Here we search for the share of Si replaced by C that gives Si (diamond) a bulk modulus of 438.53 GPa, within 20.00 GPa, using PBEsol in VASP. The choice is limited to 0, 37.5, 62.5, 75 and 100 %, the only settings at which runs can be made.

A first run at 75 % gives 289.14 GPa. The result lies below the target. A second run at 62.5 % shows which way to go: it gives 249.59 GPa. Since the result got worse, the next run goes the other way, to 100 %, which gives 450.81 GPa. That is close enough to 438.53 GPa, so we stop. Between the runs, exactly 438.53 GPa would lie at about 98.1 %, by interpolation.